The task is to determine the pressure that brings the band gap of Sc4Ga3BN8 (Pm) to 2.11 eV within 0.01 eV. All runs use PBE in VASP 6.6.1. The accessible settings are limited to 0, 1.5, 3 and 6 GPa.

The first run, at 3 GPa, gives 2.03 eV. This is below the target. One run does not show which direction to go, so a second run is made at 6 GPa. It gives 2.11 eV. This is within tolerance of the target, and the search ends.